Which of 13 crystals of space group I-4 has a minimum optical phonon frequency of 24.50 cm⁻¹, within 4.00 cm⁻¹? The minimum optical phonon frequency is calculated with PBEsol in the unnamed code, one candidate at a time.

The table lists the mean nearest-neighbour distance of each candidate from earlier calculations.

```
candidate    mean nearest-neighbour distance (Å)
ZnCuAgGeS4                                2.2973
SrCdSn2P4                                 2.5689
GaAuSiSe4                                 2.3586
LiAl2AgSe4                                2.4413
Cd4HgSe5                                  2.6351
ZnAu2GeTe4                                2.6505
Si4GeC5                                   1.8937
ScBiO4                                    1.9616
BaLiAgGeSe4                               2.5490
Zn2SiGeAs4                                2.3945
BeAg2GeS4                                 2.2192
Al4GaP5                                   2.3646
ZnAg2GeTe4                                2.6524
```

For crystals of space group I-4, earlier results link a larger mean nearest-neighbour distance to lower values of minimum optical phonon frequency in most cases, which guides the choice of candidate.

1. The first candidate is BaLiAgGeSe4, with a minimum optical phonon frequency of 38.12 cm⁻¹.
2. The value is too high, so SrCdSn2P4 is tried next for its larger mean nearest-neighbour distance of 2.5689 Å. It gives 46.43 cm⁻¹.
3. The result for SrCdSn2P4 moved away from the target, against the rule of thumb, so the mean nearest-neighbour distance is not all that counts. The search goes on. To lower the result, the next crystal has a larger mean nearest-neighbour distance: ZnAu2GeTe4, at 2.6505 Å. Its calculation gives 23.83 cm⁻¹.

Being close enough to 24.50 cm⁻¹, this crystal ends the search.